For Ti2SiGe (P2/m), the minimum optical phonon frequency depends on the biaxial strain in the (001) plane. Runs with PBE in CP2K are used to find where it equals 84 cm⁻¹, within 2 cm⁻¹. The settings open to calculation are -1.5, 0, +1.5 and +3 %.

We begin at 0 %. The result is 81 cm⁻¹. The value falls short of the target. To learn the direction, we try +1.5 %, which gives 70 cm⁻¹.

The last step went the wrong way. The next run is on the other side, at -1.5 %, and gives 89 cm⁻¹. The search ends without a setting that meets the tolerance. The target of 84 cm⁻¹ is bracketed by the results for -1.5 % and 0 %, which are neighbours. Of these, 0 % comes closest, with 81 cm⁻¹. Between the two results, a straight line meets the target near -0.6 %.